### Identifying a crystal with the required density of states near the Fermi level from among films with (100) faces that contain gallium

The task is to find which of 8 films with (100) faces that contain gallium has a density of states near the Fermi level of 0.952 states/eV per atom, to within 0.020 states/eV per atom. The density of states near the Fermi level is calculated for one candidate at a time with vdW-DF-C09 in SIESTA 5.4.2. The mean nearest-neighbour distance of each candidate is known from earlier calculations and is listed below.

| candidate | film | mean nearest-neighbour distance (Å) |
|---|---|---|
| GaSb(100) | 14 Å, Sb at the surface | 2.833 |
| La3Al2Ga3In(100) | 13 Å, In at the surface | 2.863 |
| Ga5Bi2Sb3(100) | 14 Å, Bi at the surface | 2.854 |
| Ga5Sb3P2(100) | 14 Å, P at the surface | 2.647 |
| La3ZnAl2Ga3(100) | 13 Å, Zn at the surface | 2.829 |
| La3Al2Ga3Sn(100) | 13 Å, Sn at the surface | 2.862 |
| LaAlGa(100) | 13 Å, Al at the surface | 2.842 |
| Ga5Sb3As2(100) | 14 Å, As at the surface | 2.712 |

Earlier results for films with (100) faces that contain gallium show that those with a larger mean nearest-neighbour distance mostly have a higher density of states near the Fermi level. This guides the choice of candidates.

Starting with Ga5Sb3As2(100), the density of states near the Fermi level comes out at 0.407 states/eV per atom. The value falls short of the target. We therefore moved to La3Al2Ga3In(100), whose mean nearest-neighbour distance is larger at 2.863 Å, and obtained 0.941 states/eV per atom. That identifies the crystal sought. The search is complete after two runs.